The film height of MnBi2S4 (single layer) as a function of biaxial strain in its plane, and where it hits the target

We look for the biaxial strain in its plane that brings the film height of MnBi2S4 (single layer) to 9.47 Å, within 0.01 Å, calculating each setting with PBEsol in VASP. We can only run the calculations at -1, -0.5, 0, +0.5 and +1 %.

First setting: 0 %. Result: 9.52 Å. Too high so far. To learn which way to move, we add a run at +1 %, which gives 9.41 Å.

The linear estimate from the last two runs puts the target near +0.45 %. We run at +0.5 %, the closest setting available, and get 9.47 Å. The result matches the target within the tolerance, so we stop here.